### Search over share of Cu replaced by Fe for a target lattice parameter c in CoCu2 (I4/mmm)

At which share of Cu replaced by Fe does the lattice parameter c of CoCu2 (I4/mmm) come to 10.851 Å, within 0.003 Å? This is determined by calculations with EAM in LAMMPS. No settings other than 0, 5.56, 10 and 25 % can be run.

At 0 %, the first calculation yields 10.871 Å. Setting 5.56 % was chosen next. The first run, at the end of the available range, had given a value above the target, which leaves only settings on one side. The run with 5.56 % gives 10.864 Å.

By a linear estimate the target lies at about 15.9 %. The nearest setting, 10 %, is run next and gives 10.852 Å. The search ends here, since the result is close enough to the target. Total: three runs.